# Search over pressure for the lattice parameter c of Si4C (C2/m)

The aim was a lattice parameter c of 8.60 Å for Si4C (C2/m), with a tolerance of 0.01 Å, reached by varying the pressure. All runs were done in VASP 6.6.1 at the PBEsol level. Runs were available for 0, 3, 6 and 9 GPa, and only for these.

At 0 GPa, the starting point, the result was 8.71 Å. The result up to this point was too high, and pressure usually shortens the lattice parameters. The search accordingly moved to 6 GPa, where the value was 8.60 Å. This was within the tolerance, and the search ended after two runs.